For Pt (fcc), the volume per atom is to be brought to 15.12 Å³ within 0.02 Å³ by choosing the biaxial strain in the plane normal to [111]. Runs use LDA in the unnamed code. No setting other than -2.5, -1.67, -1.25, -0.42, 0, +0.83, +1.25, +1.67, +2.08 and +2.5 % can be run.

Starting at +0.83 %, the value comes out at 14.88 Å³. +2.08 % is tried next because the value so far is too low and stretching a crystal usually gives it more volume. The result is 15.05 Å³. A straight line through the last two runs reaches the target at about +2.59 %. The nearest available setting, +2.5 %, gives 15.11 Å³. This is close enough, and the search ends.